The question was which of 13 crystals that contain molybdenum would reach a Debye temperature of 677.90 K, to within 10.00 K. To answer it, the Debye temperature was calculated for one candidate after another with MACE-MPA-0, using MACE 0.3.16.

The table below lists the volume per atom of each candidate, taken from earlier calculations.

| candidate | structure | volume per atom (Å³) |
|---|---|---|
| NbMo | P4/nmm | 16.8 |
| MoSnSe4 | Imma | 26.0 |
| Ta4CoRuMo2 | R-3m | 15.9 |
| HfTiMoN3 | I4mm | 10.7 |
| CrMo7N8 | Pmm2 | 9.8 |
| Ta2WMoP4 | Pmm2 | 14.8 |
| Nb7MoN8 | Pmm2 | 10.9 |
| WMo3N4 | Fmm2 | 9.9 |
| RuW3Mo2 | Amm2 | 15.5 |
| HfTaMoC3 | P-3m1 | 11.3 |
| AlNiRuMo | P4mm | 13.5 |
| TaMo2N3 | P-62m | 10.3 |
| Mo3Ge | Pm-3n | 15.3 |

Earlier results showed a trend for crystals that contain molybdenum: those with a larger volume per atom mostly had a lower Debye temperature. This guided which candidate was tried.

First, Ta2WMoP4 was calculated, giving a Debye temperature of 466.23 K. Because the result was too low, the search turned to a smaller volume per atom. CrMo7N8, with a volume per atom of 9.8 Å³, gave 742.31 K. A linear estimate from the last two results placed the target at a volume per atom of about 11.0 Å³. The nearest candidate left was Nb7MoN8 (10.9 Å³), which gave 630.39 K. From a straight line through the last two results, the target corresponded to a volume per atom of about 10.4 Å³. Among the candidates left, TaMo2N3 was nearest at 10.3 Å³. Its result was 598.60 K. With TaMo2N3, the value moved away from the target instead of toward it. This showed that the volume per atom alone did not decide the result, and the search was continued. Since the result was below the target, I moved to a smaller volume per atom and took WMo3N4 (9.9 Å³). This gave 680.65 K. This was the crystal that was being looked for, so the search ended.